**Screening of crystals that contain oxygen by elastic constant C11**

Calculations with MACE-MPA-0 in MACE were performed for one candidate at a time, in order to identify among 11 crystals that contain oxygen one whose elastic constant C11 is 322 GPa, within 8 GPa.

The candidates are listed below together with their formation energy, as determined in earlier calculations.

| candidate | structure | formation energy (eV/atom) |
|---|---|---|
| TaAlO4 | I-4m2 | -3.043 |
| Mg3Hf4SnO12 | Im-3 | -3.114 |
| Ca2LiGaO4 | P4/mmm | -2.257 |
| ZrTaNbO6 | P3m1 | -2.820 |
| Na2NbBiO6 | R3 | -1.927 |
| ScZn2Al3O8 | R-3m | -2.805 |
| Zn2CdCuO4 | P3m1 | -1.153 |
| Sc3AlO | Pm-3m | -1.523 |
| Zn4CdO5 | R3m | -1.456 |
| K2NbSbO6 | Fm-3m | -2.150 |
| Zn2Al3GaO8 | R-3m | -2.559 |

Among crystals that contain oxygen, a higher formation energy has been found in earlier results to go mostly with a lower elastic constant C11, and the choice of candidates was guided accordingly.

The first candidate is Zn2CdCuO4, whose elastic constant C11 was calculated as 145 GPa. This result is too low, so a candidate with a lower formation energy was taken next: Zn2Al3GaO8, with a formation energy of -2.559 eV/atom. It gave 326 GPa. With this, the sought crystal was found after two runs in total.